# Finding the biaxial strain in the (001) plane at which Zn3CdTeSeS2 (Cm) reaches a given density

The task is to determine at which biaxial strain in the (001) plane the density of Zn3CdTeSeS2 (Cm) comes to 5.078 g/cm³ within 0.004 g/cm³. Each run is a PET-OMAD-S calculation in UPET 0.3.1. Only the settings 0, +0.5, +1 and +1.5 % are open to calculation, so the search proceeds over this list alone.

Our first run is made at +0.5 %, and it gives 5.106 g/cm³. At this stage the value is too high. It is known that stretching a crystal usually lowers its density, and so the setting +1.5 % should bring the value closer to the target. The run gives 5.050 g/cm³. Drawing a straight line through the last two results, we expect the target near +1.00 %. We therefore run at +1 %, the closest setting available, and obtain 5.078 g/cm³. Since this is close enough to the target of 5.078 g/cm³, no further runs are needed.